We seek the share of Se replaced by P at which Se (P3_221) has a lattice parameter c of 5.0569 Å, within 0.0050 Å. The calculations use PBE+D3(BJ) in VASP. The available settings are 0, 3.7, 5.56 and 11.11 %. No others can be used.

At 0 %, the first run yields 5.1355 Å.

An extreme setting was tried first. The value there is too high. Only one direction is left open. Setting 3.7 % is run next. It yields 5.0593 Å. This is within the tolerance. The search ends.